### Finding the biaxial strain in the (001) plane at which Si2Ge2SnC (I-4m2) reaches a given mean nearest-neighbour distance

We searched for the biaxial strain in the (001) plane that brings the mean nearest-neighbour distance of Si2Ge2SnC (I-4m2) to 2.233 Å within 0.001 Å, using PBEsol in the unnamed code. No setting other than -1.6, -0.8, 0, +0.8 and +1.6 % can be run.

The run at 0 % comes first and gives 2.239 Å.

With the value too high and given that stretching a crystal usually moves its atoms apart, the search continues at -1.6 %: 2.227 Å.

A straight line through the last two runs reaches the target near -0.80 %. The nearest available setting, -0.8 %, gives 2.233 Å.

That matches 2.233 Å within tolerance, so the search stops here, after three runs.